This section looks for a crystal among 13 crystals that contain gallium whose minimum direct gap is 2.722 eV, within 0.080 eV. Candidates are calculated one after another with G0W0@PBEsol in VASP 6.6.1. Before these calculations, the crystal structures had been relaxed with PBE. Below, each candidate is shown with its mean atomic mass, which is available in advance.

```
candidate,mean atomic mass (u)
GaAlP2 (R3m),39.66
Ga2InP3 (Imm2),57.86
GaInO3 (P6_3/mmc),46.51
GaAlN2 (P-4m2),31.18
AlGa3P4 (Pmm2),45.01
ScAl2GaS6 (R3),36.10
AlGa2As2P (I-4m2),57.87
AlGa2As2P (Imm2),57.87
GaAlSb2 (R3m),85.06
AlGa2N3 (P-3m1),34.74
Sc2GaInO6 (P-3m1),37.04
GaAlAs2 (R3m),61.64
YScGaN3 (P3m1),40.93
```

Guided by earlier results for crystals that contain gallium, the search assumes that a higher mean atomic mass mostly means a smaller minimum direct gap.

1. The search begins with Sc2GaInO6, which gives 3.220 eV.
2. Since the value is above the target, a candidate with a higher mean atomic mass is chosen: GaInO3, at 46.51 u. Its result is 2.721 eV.

The search ends here, since this crystal meets the target of 2.722 eV.